Search over biaxial strain in the (100) plane for the mean nearest-neighbour distance of ZrO2 (Pca2_1)

ZrO2 (Pca2_1): the biaxial strain in the (100) plane that gives a mean nearest-neighbour distance of 2.066 Å within 0.002 Å is sought. Each run uses PET-MAD-S 1.6+D3(BJ) in UPET 0.3.1. Runs are possible only at 0, +1, +2 and +3 %.

Starting at +2 %: 2.088 Å. Current result: too high. Because stretching a crystal usually moves its atoms apart, 0 % is the setting to try next. The run gives 2.067 Å. That meets the target of 2.066 Å within tolerance. Search closed after two runs.